At what biaxial strain in the (010) plane does Pt4Si3Ge (Pmn2_1) arrive at a volume per atom of 15.776 Å³, give or take 0.030 Å³? The search below answers this with PBEsol calculations in VASP. Because runs can only be performed at 0, +1.2, +2.4 and +3.6 %, the question comes down to choosing among these settings.

A first calculation at 0 % yields 15.222 Å³. It is known that stretching a crystal usually gives it more volume. Since the value found so far is too low, the search shifts accordingly to +1.2 %, where the result is 15.403 Å³. A straight line through the last two runs reaches the target at about +3.7 %. The nearest available setting is +3.6 %, which gives 15.770 Å³. That falls inside the tolerance, which brings the search to a close.